The aim is to find the pressure at which the volume per atom of Hf3NbC4 (Pm-3m) reaches 11.62 Å³ within 0.07 Å³. Each run uses PET-MAD-S 1.6 in UPET. Only the settings 0, 4, 8 and 16 GPa are available for calculation.

The search starts at 0 GPa, which gives 12.11 Å³. The last result was too high. The relevant physical fact is that pressure lowers the volume per atom. Accordingly, 8 GPa was chosen next. This run gave 11.74 Å³.

The last step went the right way but not far enough. The next run, further on at 16 GPa, gives 11.41 Å³. The results for 8 GPa and 16 GPa lie on either side of the target of 11.62 Å³. These two settings are neighbours in the available set. Both results miss the tolerance. The nearer one belongs to 8 GPa and equals 11.74 Å³. The target would be reached at about 10.9 GPa on a straight line between them.